Among 15 crystals that contain copper, we search for one with a formation energy of -0.705 eV/atom within 0.060 eV/atom. Candidates are computed one by one using r2SCAN in VASP. Earlier calculations give the mean nearest-neighbour distance of each candidate, as listed below.

```
candidate      structure  mean nearest-neighbour distance (Å)
InCu2AgAu2          I4mm                               2.6802
CuCNO             P6_3mc                               1.3499
Ba2CuAg3O4          C2/m                               2.0966
Cu4Hg2GeSnSe8       Amm2                               2.4581
In2Cu3Ge            Amm2                               2.6274
Cu6AsPO8             P23                               1.8163
CdCu2SnSe2S2        Fmm2                               2.3883
CsCu4Se3          P4/mmm                               2.5888
VCu3SeS3             R3m                               2.2476
LiCu3O2            Pn-3m                               2.1714
Ga4Cu2AsPSe4        C222                               2.3884
CrCu2O4             Imma                               1.9197
CuGe4Te2Se3         I4mm                               2.6038
CuAg6Pt7            Amm2                               2.7555
CoNiCuIr            P3m1                               2.4932
```

Among crystals that contain copper, a larger mean nearest-neighbour distance has mostly gone with a higher formation energy in earlier results. The choice of candidates follows this trend. The calculation for Cu6AsPO8 comes first and returns -0.980 eV/atom. Next is CrCu2O4, whose mean nearest-neighbour distance of 1.9197 Å is larger. Its result is -1.309 eV/atom. For CrCu2O4, the value departs from the target despite the guidance from mean nearest-neighbour distance. Other factors evidently matter, and the search goes on. Since the value is too low, Ga4Cu2AsPSe4 is tried next, having a larger mean nearest-neighbour distance of 2.3884 Å. It yields -0.537 eV/atom. Linear estimation from the latest pair suggests a mean nearest-neighbour distance near 2.2864 Å, so VCu3SeS3 (2.2476 Å) is next, yielding -0.695 eV/atom. With this, the crystal sought is found after four runs.